This search looks for the strain along [010] under uniaxial stress that gives Si3Ge5Sn2 (Imm2) a mean nearest-neighbour distance of 2.451 Å, allowing 0.002 Å. All runs are done in GPAW with r2SCAN. For this search, runs are limited to -1.5, 0, +1.5 and +3 %.

Run 1 is made at -1.5 %. Result: 2.441 Å. 0 % is chosen next because the value so far is too low and stretching a crystal usually moves its atoms apart. It gives 2.452 Å. This is within the tolerance of the target, and the search stops after two runs. By interpolation, the value would equal 2.451 Å exactly at about -0.14 %.